Candidates are calculated one after another until one has a density of 5.81 g/cm³, within 0.10 g/cm³. The pool holds 11 crystals of space group I-42d. The method is PBEsol in VASP 6.6.1. For each candidate, the mean atomic mass is known in advance:

```
candidate,mean atomic mass (u)
ZnCuO2,40.23
TlCuS2,83.01
Hg2TeSe,151.94
Al2GeSe,51.39
La4Sn2Pb,142.89
ZnSiBi2,127.86
Cd2TeSe,107.85
KGaSe2,66.69
Zn2TeSe,84.33
ZrS2,51.78
MgHfAs2,88.16
```

This search draws on earlier results for crystals of space group I-42d. In those, the density was mostly higher when the mean atomic mass was higher. The next candidate is chosen accordingly. For Al2GeSe, the first candidate, the density is 3.61 g/cm³. A result that is too low calls for a higher mean atomic mass. The candidate Cd2TeSe has 107.85 u. It yields 5.76 g/cm³. With this result the search is complete after two runs. This crystal is the answer.